Sought is the share of Si replaced by B at which Si3Ge2 (C2/m) has a lattice parameter c of 9.6706 Å (within 0.0100 Å). Calculations with PBE in GPAW are used for this. Runs may be carried out at 0, 5.56, 8.33 and 16.67 %, and at no other settings.

A starting run at 5.56 % yields 9.5718 Å.

Too low a value is found, but one run does not show the direction. A second run at 0 % gives 9.6680 Å.

Since the tolerance is satisfied, the search stops at this point, after two runs.